Adjustment of thickness of a film with (111) faces to reach the required density of states near the Fermi level of Ta (bcc)

The task was to find the thickness of a film with (111) faces at which the density of states near the Fermi level of Ta (bcc) reached 1.137 states/eV per atom, within 0.010 states/eV per atom. This was determined with PBE calculations in PySCF. The crystal structures had been relaxed with PBEsol beforehand. No runs could be made outside the settings 4.7, 5.7, 6.6 and 7.6 Å.

The first run, at 4.7 Å, gave 0.964 states/eV per atom. The search started from an end setting, where the value was found to be too low. This left settings on one side only. 5.7 Å followed and yielded 1.107 states/eV per atom.

The step had not gone far enough. Going on to 6.6 Å gave 1.140 states/eV per atom. That value lay within the tolerance, and the search was closed.